Mean nearest-neighbour distance of Nb4AsP3 (Pmm2) as a function of biaxial strain in the (001) plane

The biaxial strain in the (001) plane at which Nb4AsP3 (Pmm2) attains a mean nearest-neighbour distance of 2.551 Å, within 0.002 Å, is sought through calculations with PET-OMat-S in UPET. Values exist only at -2, -1, 0, +1 and +2 %, with no intermediate settings.

The first run, at 0 %, gives 2.558 Å.

The value so far is too high. Since stretching a crystal usually moves its atoms apart, the next run uses -1 %, which gives 2.550 Å.

As this lies within the tolerance, no further runs are needed. The search took two runs.

Interpolation between the runs places the exact value of 2.551 Å at about -0.87 %.